**Target volume per atom for Li4CrFe3O8 (P2/m): scan of biaxial strain in the (001) plane**

The volume per atom of Li4CrFe3O8 (P2/m) is to reach 8.62 Å³ within 0.01 Å³. The biaxial strain in the (001) plane needed is found by calculations with rigid-ion Morse in LAMMPS. Runs are possible only at -2.4, -1.6, -0.8 and 0 %.

First run at -0.8 % gives 8.53 Å³.

It is known that stretching a crystal usually gives it more volume. With the value too low, this favours 0 %, which gives 8.61 Å³. That matches 8.62 Å³ within tolerance, and the search stops here, after two runs.